Suppose we need a crystal with an effective hole mass of 1.1 mₑ, within 0.1 mₑ, and we have 13 crystals that contain nitrogen to choose from. The effective hole mass is calculated with LDA in VASP, one candidate at a time. For each candidate we also know the band gap from previous calculations. These values are collected in the following table.

```
candidate,structure,band gap (eV)
Si2GeN4,Pm,3.7
HfSi4GeN8,Pm,2.9
YScIn2N4,P4mm,0.4
TiSiN2O,Cc,2.5
AlIn5N6,P31m,0.4
YAlGaN3,Cm,2.2
Nb3Al3N8,P-6,0.4
SnH5CIBr2N2,Pm,0.9
Si2GeN4,P1,3.9
HgCN2,R-3m,0.6
ScAlGaN3,P3m1,1.2
Sc2AlGa2N5,R3m,0.6
Cs2Zn3SN2,P6/mmm,0.6
```

To choose among the candidates, we rely on earlier results for crystals that contain nitrogen. In those, a larger band gap has mostly been accompanied by a larger effective hole mass.

The first candidate is HfSi4GeN8, and the calculation gives an effective hole mass of 1.3 mₑ.

This is too high, so we next try a crystal with a smaller band gap: TiSiN2O, whose band gap is 2.5 eV. It gives 2.1 mₑ.

The rule of thumb did not work for TiSiN2O, whose result lies further from the target. The band gap is evidently not the whole story, and we keep searching. To bring the value down toward the target, we pick a crystal with a smaller band gap, namely YScIn2N4 with 0.4 eV. It yields 0.8 mₑ.

Estimate by straight line: band gap ≈ 0.9 eV. Next SnH5CIBr2N2 (0.9 eV): 0.2 mₑ.

For SnH5CIBr2N2 the rule of thumb fails, since the value moved away from the target. We keep in mind that the band gap is not all that counts and continue. Since the result is too low, the next candidate should have a larger band gap. YAlGaN3, at 2.2 eV, gives 1.2 mₑ.

That is close enough to 1.1 mₑ, which makes this crystal the one we wanted. We needed five runs to find it.